# Selecting one of the crystals that contain magnesium by electronic permittivity

Among 10 crystals that contain magnesium, I searched for one with an electronic permittivity within 0.10 of 2.06, calculating the candidates one at a time with PBEsol in Quantum ESPRESSO. Before the calculations, the crystal structures had been relaxed with PBE.

For each candidate, the band gap is already known from earlier calculations. I collect these values in the following table.

| candidate | band gap (eV) |
|---|---|
| Mg4HfN4 (P-43m) | 2.24 |
| MgO (rock salt) | 4.38 |
| Mg4ZrN4 (P-43m) | 2.39 |
| Mg2TeSe (P-4m2) | 1.82 |
| Mg3ZnO4 (P-43m) | 2.57 |
| SrMg2N2 (P-3m1) | 1.67 |
| MgSiN2 (I-42d) | 3.34 |
| MgF2 (rutile) | 6.70 |
| MgTe (zinc blende) | 2.22 |
| Mg3ZnO4 (Pm-3m) | 2.08 |

For crystals that contain magnesium, earlier results indicate that a larger band gap mostly goes with a smaller value of electronic permittivity, and I chose the candidates with this in mind.

I started with Mg4HfN4, which gives 5.66. The result lies above the target, so the next candidate was MgF2, with a larger band gap of 6.70 eV. Its result is 2.03. So this is the crystal that the search was meant to find, reached after two runs.